For Sn4TeS7 (R3m), the biaxial strain in the (0001) plane giving a density of 4.382 g/cm³ within 0.009 g/cm³ is located with SevenNet-l3i5 calculations in SevenNet. Only -1, 0, +1 and +2 % are supported as settings for new runs.

The first run, at 0 %, gives 4.445 g/cm³. It is known that stretching a crystal usually lowers its density. With the current value too high, +2 % was therefore chosen next, and 4.324 g/cm³ was obtained. Linear estimation from the last two runs gives about +1.0 %. The run is made at +1 %, the closest available, with the result 4.383 g/cm³. This is within the tolerance, and the search ends.